**Matching a desired mean nearest-neighbour distance within a set of crystals of four elements**

We wish to identify which of 11 crystals of four elements comes within 0.030 Å of a mean nearest-neighbour distance of 1.500 Å. Each candidate is calculated separately in GPAW with r2SCAN. Before we begin, we collect the known values of mean atomic mass for all candidates in a table.

| candidate | structure | mean atomic mass (u) |
|---|---|---|
| SrCa3Zn2N4 | Amm2 | 39 |
| LuTaZnPt | P4mm | 154 |
| NbVSiC | R3m | 46 |
| AgCNO | R3m | 37 |
| CsSnI2Br | Pmmm | 117 |
| AlInAsP | R3m | 62 |
| LuYCuOs | F-43m | 129 |
| Ba2ScNbO6 | Fm-3m | 51 |
| WMo2Si5Ge | Cm | 65 |
| CsAlTeS | Pmm2 | 80 |
| TiNbAlC | P6_3mc | 45 |

Earlier results for crystals of four elements show that those with a higher mean atomic mass mostly have a larger mean nearest-neighbour distance. We use this trend to guide our choice. We begin with CsAlTeS. Its mean nearest-neighbour distance comes out as 2.665 Å. This is too high, so we next choose a crystal with a lower mean atomic mass: AgCNO, whose mean atomic mass is 37 u. It gives 1.493 Å. This is the crystal we were looking for, and the search ends here after two runs.